We sought the biaxial strain in its plane at which CoCl2 (single layer) had a maximum zone-centre phonon frequency without LO shift of 235.48 cm⁻¹, within 0.80 cm⁻¹, and answered the question with PBE in the unnamed code. No settings other than 0, +1.2, +2.4 and +3.6 % could be used for the runs.

At 0 %, the first calculation yielded 242.87 cm⁻¹. The first run used the extreme setting at one end of the available range, and its value was already too high. Only settings on one side of it could therefore bring the value down, and the next run used +2.4 %, which gave 229.42 cm⁻¹. A straight line through the last two runs reached the target at about +1.3 %. The nearest available setting was +1.2 %, which gave 235.89 cm⁻¹. Since the value was within the tolerance, the search concluded, having required three runs in all.

The runs described above are listed in the table below in the order in which they were carried out.

```
strain (%),"max. phonon at Γ, no LO shift (cm⁻¹)"
0,242.87
2.4,229.42
1.2,235.89
```